The biaxial strain in the (110) plane at which LiH2N (I-4) reaches a target volume per atom

We look for the biaxial strain in the (110) plane that brings the volume per atom of LiH2N (I-4) to 7.257 Å³ within 0.020 Å³, using PBEsol in SIESTA 5.4.2. Runs are possible at -4.5, -3, -1.5 and 0 %, and at no other setting.

A first run at 0 % returns 7.686 Å³.
The current result is too high. We use the fact that stretching a crystal usually gives it more volume and choose -3 % as the next setting. This run gives 7.393 Å³.
The linear estimate from the last two runs points to about -4.4 %. We run at -4.5 %, the closest available setting, and obtain 7.255 Å³.
We accept this result, since it falls within the tolerance around the target 7.257 Å³. The search ends after three runs.

All runs from the steps above appear below, in the order of calculation.

```
strain (%),volume per atom (Å³)
0,7.686
-3,7.393
-4.5,7.255
```